Searching crystals that contain phosphorus for a target minimum direct gap

Question: which of 8 crystals that contain phosphorus reaches a minimum direct gap of 0.8 eV, within 0.1 eV? Candidates are taken one by one and calculated with LDA in SIESTA. For each candidate, the formation energy is already available from earlier work. The table lists them.

| candidate | structure | formation energy (eV/atom) |
|---|---|---|
| Zn2SiSnP4 | I-4 | −0.2223 |
| Ga4InAs2P3 | R3m | −0.3163 |
| Ga4In4As3P5 | P1 | −0.2679 |
| Al2GaAs2P | P3m1 | −0.4687 |
| CaP2C | R-3m | 0.0713 |
| Al2In4Sb3P3 | Cm | −0.1679 |
| AlGaSbP | Pmm2 | −0.2503 |
| Li3PS4 | I-42m | −1.0515 |

For crystals that contain phosphorus, earlier results suggest that formation energy and minimum direct gap move in opposite directions: a higher formation energy usually means a smaller minimum direct gap. This is how the candidates are chosen.

Candidate 1 is CaP2C. The calculation gives 0.5 eV.

The result is too low. We move to a crystal with a lower formation energy, Al2In4Sb3P3 (−0.1679 eV/atom), which gives 0.2 eV.

The result for Al2In4Sb3P3 moved away from the target, against the rule of thumb. So formation energy alone does not settle it, and the search goes on. Since the value lies below the target, we take Ga4InAs2P3, whose formation energy is lower at −0.3163 eV/atom. Its result is 0.8 eV.

This crystal is the one that was looked for, so the search stops here.